# Worked example: finding the pressure at which SrMgH4 (Cmc2_1) reaches a chosen maximum zone-centre phonon frequency without LO shift

Let us find the pressure at which SrMgH4 (Cmc2_1) reaches a maximum zone-centre phonon frequency without LO shift of 1440.3 cm⁻¹, to within 9.0 cm⁻¹. We try settings one at a time, calculating each with the unnamed plane-wave code at the PBE level. Only the settings 0, 2, 4 and 6 GPa are open to us, so we work with these.

Our first try is at 0 GPa, and it comes out at 1368.8 cm⁻¹.

We began at one end of the range and got a value below the target. The search can only continue in one direction now. Trying 2 GPa gives 1436.7 cm⁻¹.

This meets the target of 1440.3 cm⁻¹ within the tolerance, which took two runs in all.